The question was which of 10 crystals that contain arsenic had a maximum zone-centre phonon frequency without LO shift of 248.4 cm⁻¹, within 3.0 cm⁻¹. We calculated the maximum zone-centre phonon frequency without LO shift one candidate at a time, with GFN1-xTB in tblite 0.8.0.

Earlier work had computed the volume per atom for all candidates. The values follow.

| candidate | volume per atom (Å³) |
|---|---|
| In7As3P4 (Cm) | 27.16 |
| Al2Ga2SbAs3 (P-4m2) | 23.87 |
| Ga2In2SbAs3 (R3m) | 26.59 |
| Al5AsP4 (Imm2) | 21.45 |
| Al6GaSbAs6 (Cm) | 22.48 |
| In3As2P (P6_3mc) | 27.52 |
| B4As2PN (R3m) | 11.10 |
| Al5GaAs3P3 (Cm) | 21.67 |
| In3AsP2 (Pmm2) | 27.03 |
| In8As7P (I-42m) | 27.90 |

The choice followed earlier results for crystals that contain arsenic. In these, the maximum zone-centre phonon frequency without LO shift was mostly lower where the volume per atom was larger. Al5GaAs3P3 was calculated first. The maximum zone-centre phonon frequency without LO shift was 410.4 cm⁻¹. This was too high. We picked Ga2In2SbAs3, with a larger volume per atom of 26.59 Å³. The result was 246.5 cm⁻¹. The crystal matched the target. We stopped here.